**The transverse strain of TiSn3Se8 (P-3m1) as a function of the strain along [1-100] under uniaxial stress**

At which strain along [1-100] under uniaxial stress does the transverse strain of TiSn3Se8 (P-3m1) come to −0.6 %, within 0.1 %? This question is answered here with PBE+D3(BJ) calculations in VASP 6.6.1. Only the settings -2, -1, +1 and +2 % were available for the runs.

A first run was made at −2 % and gave 0.7 %. It is known that a crystal that is stretched in one direction usually shrinks across it. As the current value was too high, this pointed towards −1 %, and that run returned 0.3 %.

A linear estimate from the last two runs puts the target near +1.2 %, so I chose the nearest available setting, +1 %, where the result is −0.3 %. Drawing a straight line through the last two results, the target would be reached at about +2.0 %. The closest setting available is +2 %, and it gives −0.6 %. This value is sufficiently close to the target, and so no further runs were needed.

To give a complete picture, the runs are set out below in the same order in which they were made.

| strain (%) | transverse strain (%) |
|---|---|
| −2 | 0.7 |
| −1 | 0.3 |
| 1 | −0.3 |
| 2 | −0.6 |